Searching crystals of space group P4/nmm for a target linear thermal expansion coefficient at 300 K

To find which of 14 crystals of space group P4/nmm reaches a linear thermal expansion coefficient at 300 K of 25.32 ×10⁻⁶/K within 1.00 ×10⁻⁶/K, calculations with PET-OMAD-S in UPET are made candidate by candidate. Values of the shear modulus for all candidates are available from earlier calculations and appear below.

| candidate | shear modulus (GPa) |
|---|---|
| TaRuN | 154 |
| SrAgTeF | 21 |
| BaHI | 16 |
| WMo | 107 |
| NaZnP | 27 |
| HfSiO | 108 |
| BaICl | 12 |
| BaBrF | 17 |
| HfAu | 65 |
| NaMgSb | 15 |
| ZrSiO | 110 |
| SrHBr | 22 |
| RuWN | 133 |
| KCdSb | 13 |

Earlier results for crystals of space group P4/nmm show that those with a higher shear modulus mostly have a smaller linear thermal expansion coefficient at 300 K, which guides the choice among these candidates. Calculated first, HfAu gives 9.41 ×10⁻⁶/K. With the result below the target, BaICl is chosen for its lower shear modulus of 12 GPa. It gives 29.25 ×10⁻⁶/K. Taking a straight line through the last two results, a shear modulus of about 22 GPa should meet the target. This makes SrHBr, at 22 GPa, the next choice, and it gives 23.23 ×10⁻⁶/K. The value falls short, so the choice falls on a lower shear modulus: KCdSb (13 GPa) yields 29.33 ×10⁻⁶/K. Too high a result calls for a higher shear modulus, and SrAgTeF, with 21 GPa, gives 19.84 ×10⁻⁶/K. That is too low, so a crystal with a lower shear modulus comes next: BaHI, whose shear modulus is 16 GPa. It gives 25.77 ×10⁻⁶/K. Since this is within the tolerance of the target value, this crystal is the one that was looked for, found after six runs.